This part of the report searches for the strain along [001] under uniaxial stress that gives Li2BiAsF12 (P-1) a transverse strain of −0.108 %, within 0.010 %, based on calculations with PBE in VASP. Only the settings -1, -0.5, +0.5 and +1 % were available for the runs.

Starting at −0.5 %, the calculation returns 0.044 %.
Physics gives a clear hint here: a crystal that is stretched in one direction usually shrinks across it. With the value too high, the next setting to try was +1 %, and it produced −0.104 %.
This value is sufficiently close to the target, and so no further runs were needed.